Search over biaxial strain in the (001) plane for a target maximum zone-centre phonon frequency without LO shift of In2HgSe4 (I-4)

For In2HgSe4 (I-4), the question was at which biaxial strain in the (001) plane its maximum zone-centre phonon frequency without LO shift would equal 203.07 cm⁻¹, within 0.40 cm⁻¹. It was answered with PBE calculations run in VASP. The settings open to the runs were limited to -1.5, -0.75, 0, +0.75 and +1.5 %.

At 0 %, the first result was 200.73 cm⁻¹.

The value was below the target. With only one run the direction was unknown, so a second run followed at -0.75 %, giving 202.94 cm⁻¹.

This met the target within the tolerance. In all, two runs were made.